This search asks which of 13 single layers reaches an in-plane Young's modulus of 83.84 N/m, with a tolerance of 1.00 N/m. The calculations use Stillinger-Weber in LAMMPS 22 Jul 2025 and treat the candidates one by one.

The mean nearest-neighbour distance of each candidate is already known from earlier calculations, and the table below lists it.

```
candidate   mean nearest-neighbour distance (Å)
WMoTe4                                    2.730
WTe2                                      2.729
W2MoSe6                                   2.515
W2MoTe6                                   2.730
MoSe2                                     2.529
W3TeSe5                                   2.535
Mo2Te2SeS                                 2.548
Mo3SeS5                                   2.398
Mo4Te4Se3S                                2.569
WMo2Te3S3                                 2.525
Mo2Se3S                                   2.463
W3Te5Se                                   2.647
MoS2                                      2.381
```

To choose among the candidates, we rely on earlier results for single layers. In those, a larger mean nearest-neighbour distance has mostly been accompanied by a lower in-plane Young's modulus.

1. Our first choice is MoS2. Its in-plane Young's modulus turns out to be 97.73 N/m.
2. Since the result is too high, the next candidate should have a larger mean nearest-neighbour distance. W2MoSe6, at 2.515 Å, gives 117.82 N/m.
3. The rule of thumb did not work for W2MoSe6, whose result lies further from the target. The mean nearest-neighbour distance is evidently not the whole story, and we keep searching. To bring the value down toward the target, we pick a crystal with a larger mean nearest-neighbour distance, namely WMoTe4 with 2.730 Å. It yields 82.14 N/m.
4. A linear estimate from the last two results gives a mean nearest-neighbour distance of about 2.720 Å. The closest remaining candidate is WTe2, at 2.729 Å. The result is 83.68 N/m.

That is close enough to 83.84 N/m, which makes this crystal the one we wanted. We needed four runs to find it.